This search seeks the thickness of a film with (11-20) faces at which the ionisation energy of GaAlP2 (P3m1) equals 5.86 eV within 0.01 eV, computed with r2SCAN in VASP 6.6.1. Calculations are available only at 3.8, 5.8, 7.7 and 9.6 Å.

A first calculation at 3.8 Å yields 6.10 eV.

The first run, at an extreme setting, gave a value too high, so only settings on one side remain. 5.8 Å is next and gives 5.97 eV.

The step went the right way but not far enough, so 7.7 Å follows. It gives 5.94 eV.

Moving further in the same direction, to 9.6 Å, yields 5.86 eV.

This meets the target of 5.86 eV within tolerance, ending the search after four runs.